Adjustment of biaxial strain in the (0001) plane for a prescribed maximum zone-centre phonon frequency without LO shift of C (P6_3/mmc)

Calculations with PBEsol in GPAW 26.7.0 were used to determine the biaxial strain in the (0001) plane at which the maximum zone-centre phonon frequency without LO shift of C (P6_3/mmc) reaches 1385 cm⁻¹, within 6 cm⁻¹. No settings other than -2, -1, 0, +1 and +2 % were considered in the calculations.

At 0 %, the first run yields 1314 cm⁻¹.

This is too low, and the direction cannot be told from one run, so a second run is made at -1 %, giving 1349 cm⁻¹.

The last two runs, joined by a straight line, place the target at about -2.0 %. At -2 %, the nearest setting available, 1385 cm⁻¹ is obtained.

This value lies within the tolerance, so the search was concluded after three runs.